The search looks for the pressure that brings the density of HfS2 (CdI2 type) to 6.084 g/cm³ within 0.060 g/cm³, using rVV10 calculations in VASP. Each run must use one of the following settings: 0, 2, 4 and 8 GPa.

The search starts at 0 GPa with a result of 5.926 g/cm³. With the value too low, the search moves toward 4 GPa because pressure raises the density. That run gives 6.429 g/cm³. Drawing a straight line through the last two runs puts the target at about 1.3 GPa. The run at 2 GPa, nearest to it, gives 6.212 g/cm³. The results for 0 GPa and 2 GPa bracket 6.084 g/cm³, and no setting lies between them. Both miss the tolerance. 2 GPa is the closer, at 6.212 g/cm³. A straight line through the two results crosses the target at about 1.1 GPa.